Searching crystals that contain silicon for a given mean nearest-neighbour distance

This section looks for one among 11 crystals that contain silicon with a mean nearest-neighbour distance of 1.93 Å, within 0.02 Å. Candidates are calculated one at a time with PBEsol in VASP.

The table below lists the mean atomic mass of each candidate. These values are already known.

```
candidate,structure,mean atomic mass (u)
Nb4SiC3,P6_3/mmc,54
Hf2TaNbSi4,Pmmm,93
Co4PtRu2Si2Ge2,P3m1,76
Si5Ge3,P3m1,45
Ni2Pt2SiGe,P3m1,101
HfSi3C4,R3m,39
Si5Ge2Sn2C,Cm,54
Ni7PdSi8,Cm,46
V2NiPtSi2,R3m,69
BaHg2Si2S7,Pc,68
Mg4SiGe2SnN8,P1,31
```

Earlier results for crystals that contain silicon show that those with a higher mean atomic mass mostly have a larger mean nearest-neighbour distance. This guides the choice. The first calculation is for Ni2Pt2SiGe. Its mean nearest-neighbour distance is 2.36 Å. The result is too high. The next candidate is Nb4SiC3, with a lower mean atomic mass of 54 u. It gives 2.25 Å. This lies above the target. A crystal with a lower mean atomic mass is tried next: Mg4SiGe2SnN8, at 31 u. The result is 1.89 Å. A straight line through the last two results puts the target at a mean atomic mass of about 34 u. Of the candidates left, HfSi3C4 comes nearest, at 39 u. It gives 1.92 Å. With 1.92 Å, HfSi3C4 meets the target of 1.93 Å. In total, four runs were needed.